We look for a crystal with a maximum zone-centre phonon frequency without LO shift of 143.8 cm⁻¹, give or take 20.0 cm⁻¹, among 12 crystals of space group R3m. The maximum zone-centre phonon frequency without LO shift is computed for one candidate after another, with PBE in GPAW 26.7.0. We already have the bulk modulus for all candidates from earlier calculations. Here they are:

| candidate | bulk modulus (GPa) |
|---|---|
| Li3GaIn | 34.6 |
| AlAsO3 | 102.3 |
| ScInN2 | 132.5 |
| Na2Li2SeS | 30.8 |
| GeS | 38.3 |
| In2AsP | 54.7 |
| TiGe2SnO6 | 111.6 |
| NaAgBrCl | 28.0 |
| InAlSb2 | 43.4 |
| Si6SnPb | 65.4 |
| Y2Pt2SbAs | 99.6 |
| GaInBiAs | 42.0 |

In earlier results for crystals of space group R3m, the ones whose bulk modulus is higher mostly have a maximum zone-centre phonon frequency without LO shift that is higher, so the bulk modulus is a useful guide here. We start with InAlSb2, which gives a maximum zone-centre phonon frequency without LO shift of 299.7 cm⁻¹. The result is too high, so the next bulk modulus should be lower. NaAgBrCl has 28.0 GPa. It gives 155.9 cm⁻¹. So this is the one, and no further candidates need checking.